Using PBEsol in Quantum ESPRESSO 7.5, I calculate the shear modulus of 10 crystals that contain boron one at a time until one gives 224.4 GPa within 7.0 GPa. Earlier calculations provide the formation energy for each candidate, as follows.

```
candidate  structure  formation energy (eV/atom)
HfTi2B6         R-3m                      −1.086
AlBBiAs          R3m                       0.201
B12SbP           R3m                      −0.109
B2SbAs           R3m                       0.238
AlBP2          P-4m2                      −0.253
In2BAsP2       I-4m2                       0.094
Nb2VB6          R-3m                      −0.763
BP          wurtzite                      −0.434
GaB2N3          Imm2                      −0.912
AlB2AsP2       I-4m2                      −0.177
```

Among crystals that contain boron, those with a higher formation energy have mostly shown a lower shear modulus in earlier results. I relied on this when selecting candidates.

1. B12SbP comes first, and its shear modulus is 159.0 GPa.
2. Since the value is below the target, I choose BP, whose formation energy is lower at −0.434 eV/atom. Its result is 163.7 GPa.
3. That is too low, so I take a crystal with a lower formation energy next: Nb2VB6, with −0.763 eV/atom. It gives 223.1 GPa.

It matches the target of 224.4 GPa, so the search ends with this crystal.